## WMo3Se4S4 (P3m1): band gap against biaxial strain in the (0001) plane

Aim: find the biaxial strain in the (0001) plane at which WMo3Se4S4 (P3m1) has a band gap of 0.618 eV (tolerance 0.010 eV). Method: PBE+D3(BJ), run in VASP. Only -2, -1, 0, +1 and +2 % can be run, and nothing else is available.

Began at 0 % and got 0.576 eV. Since the value is too low and one run cannot show the trend, a run at -2 % follows. It gives 0.615 eV. 0.615 eV at -2 % meets the target of 0.618 eV. Done in two runs.